Matching a prescribed density of states near the Fermi level within films that contain tantalum

Among 12 films that contain tantalum, one with a density of states near the Fermi level of 0.677 states/eV per atom within 0.040 states/eV per atom is sought. Candidates are calculated one after another using PBE in Quantum ESPRESSO 7.5. The table below lists the mean nearest-neighbour distance of each candidate, taken from earlier calculations.

| candidate | crystal structure | film | mean nearest-neighbour distance (Å) |
|---|---|---|---|
| TaNbCN(11-20) | P3m1 | 7.5 Å | 2.1382 |
| TiTa2Mo3(100) | – | 10 Å, Ti at the surface | 2.6937 |
| TaWN2(11-20) | P-6m2 | 7.3 Å | 2.1252 |
| Ta2NbRu3(110) | P4/mmm | 4.3 Å | 2.5929 |
| TaW(110) | CsCl type | 11.5 Å | 2.7678 |
| TaNb(010) | Cmme | 7.0 Å | 2.8070 |
| Ta2NbSi3Ge3(001) | C2 | 13.4 Å | 2.6008 |
| TiTaNbC3(110) | I4mm | 8.9 Å | 2.1198 |
| TaNbC2(11-20) | P-6m2 | 4.7 Å | 2.0894 |
| Ta3Mo3As2N4(10-10) | – | 8 Å, As at the surface | 2.2310 |
| ZrTaCN(11-20) | R3m | 9.6 Å | 2.1566 |
| Ta2Au(001) | – | 10 Å, Au at the surface | 2.8418 |

Earlier results for films that contain tantalum show that those with a larger mean nearest-neighbour distance mostly have a higher density of states near the Fermi level. This trend guides the choice of candidates. The first candidate is TaW(110), with a density of states near the Fermi level of 0.798 states/eV per atom. The value lies above the target. The search therefore moves to Ta2NbSi3Ge3(001), with a smaller mean nearest-neighbour distance of 2.6008 Å, and obtains 0.653 states/eV per atom. The target of 0.677 states/eV per atom is reached by Ta2NbSi3Ge3(001), with 0.653 states/eV per atom, after two runs.